### Finding the pressure that gives BiVO4 (I4_1/amd) the wanted band gap

I want to find the pressure at which the band gap of BiVO4 (I4_1/amd) reaches 3.142 eV, within 0.030 eV, using HSE06 calculations in VASP. Geometries: relaxed earlier with PBEsol, then kept fixed for these calculations. I can only run the calculations at 0, 3, 6, 9 and 12 GPa.

I started at 0 GPa and got 3.672 eV. My starting point was already at the end of the range, and the result there was too high. That leaves only one direction to go, so the next run was 6 GPa, which gave 3.384 eV. Drawing a straight line through the last two points puts the target near 11.0 GPa. At 12 GPa, the nearest available, the result is 3.129 eV. Good enough: the result is within tolerance, and I made three runs in total.